At which strain along [1-100] under uniaxial stress does Ta2N (P-31m) reach a volume per atom of 13.288 Å³, within 0.010 Å³? We answer that by running PET-MAD-S 1.6 calculations in UPET 0.3.1. The runs are limited to -2.4, -1.2, 0, +1.2 and +2.4 %, with nothing in between.

Starting at 0 %, we get 13.346 Å³. So far the result is too high. The physics helps here: stretching a crystal usually gives it more volume. Following that, we pick -2.4 %, which comes out at 13.230 Å³. From a straight line through the last two runs, the target should be around -1.2 %. We run at -1.2 %, the nearest available setting, and get 13.288 Å³. That's on target: -1.2 % gives 13.288 Å³, and it took three runs in total.

Here are all the runs from above, in the order we did them.

```
strain (%)  volume per atom (Å³)
0                         13.346
-2.4                      13.230
-1.2                      13.288
```